Adjustment of the density of Ge2SnTe2Se (P-3m1) through the biaxial strain in the (11-20) plane

For Ge2SnTe2Se (P-3m1), the biaxial strain in the (11-20) plane is sought at which a density of 6.001 g/cm³ is obtained, with a tolerance of 0.010 g/cm³. All runs were carried out with r2SCAN in VASP 6.6.1. The set of settings for which runs are possible is limited to 0, +1, +2 and +3 %.

The first calculation, at +3 %, gives 5.920 g/cm³. It is known that stretching a crystal usually lowers its density. With the value so far too low, +1 % was therefore calculated next, giving 6.090 g/cm³. The last two runs define a straight line that meets the target near +2.0 %. The closest setting that can be used is +2 %, which gives 6.003 g/cm³. This result meets the target within the tolerance. The search was accordingly concluded, three runs having been made in all.